**Selection of a crystal with a given shear modulus from a set of crystals of space group P-43m**

A shear modulus of 24 GPa, within 4 GPa, is sought among 9 crystals of space group P-43m. For this purpose, the candidates are calculated individually with tblite at the GFN1-xTB level. The following table lists the mean nearest-neighbour distance of the candidates as determined in earlier calculations.

| candidate | mean nearest-neighbour distance (Å) |
|---|---|
| Ag4Br3Cl | 2.6745 |
| Ti3SiC4 | 1.9217 |
| Ge7C | 2.3069 |
| Cu3AgCl4 | 2.4130 |
| AlB3P4 | 2.0862 |
| CuAg3Br4 | 2.5958 |
| B4SbP3 | 2.0217 |
| In4AsN3 | 2.2992 |
| B4P3N | 1.8011 |

For crystals of space group P-43m, a larger mean nearest-neighbour distance has been found in earlier results to go mostly with a lower shear modulus, and the selection was guided accordingly.

1. Starting with AlB3P4, a value of 77 GPa is obtained.
2. With the result above the target, Cu3AgCl4 is selected next for its larger mean nearest-neighbour distance of 2.4130 Å. This yields 10 GPa.
3. Based on a straight line through the last two values, the target lies at a mean nearest-neighbour distance of approximately 2.3447 Å. The closest candidate not yet calculated is Ge7C, at 2.3069 Å, and its result is 36 GPa.

A mean nearest-neighbour distance between 2.3069 Å and 2.4130 Å is indicated by the search rule together with the results obtained so far. Since no untried candidate has a mean nearest-neighbour distance within these bounds, no further calculations were carried out. The closest result, 36 GPa, was obtained for Ge7C.